## Finding the pressure that gives CsI (CsCl type) a chosen lattice parameter a

Using PET-OMat-S in UPET 0.3.1, we look for the pressure at which CsI (CsCl type) has a lattice parameter a of 4.6663 Å, give or take 0.0200 Å. The available settings are 0, 1.5, 3 and 4.5 GPa. Calculations at any other setting cannot be requested.

The search begins with a run at 3 GPa, which gives 4.3861 Å. So far the result is too low, and pressure usually shortens the lattice parameters. The search therefore moves to 1.5 GPa, on the side that corrects this, and obtains 4.4974 Å.

From a straight line through the last two points, the target should lie near -0.8 GPa. The nearest setting we can use is 0 GPa, and it gives 4.6746 Å. With that, the target is reached within the tolerance and the workflow stops.